## Zn2NiPd (P4/mmm): Fermi velocity against strain along [110] under uniaxial stress

Question: at which strain along [110] under uniaxial stress does the Fermi velocity of Zn2NiPd (P4/mmm) reach 5.7 ×10⁵ m/s, within 0.1 ×10⁵ m/s? We answer this with PBE calculations in VASP. The list of possible settings is fixed: -1.6, -0.8, 0, +0.8 and +1.6 %. Runs at other settings are not possible.

We start at +1.6 %. The result is 6.2 ×10⁵ m/s.

Run one sat at the edge of the available settings. The value it gave was too high. So the search can only move one way from here. Next up is 0 %, which gives 5.7 ×10⁵ m/s.

This matches 5.7 ×10⁵ m/s within the tolerance. No further runs are needed.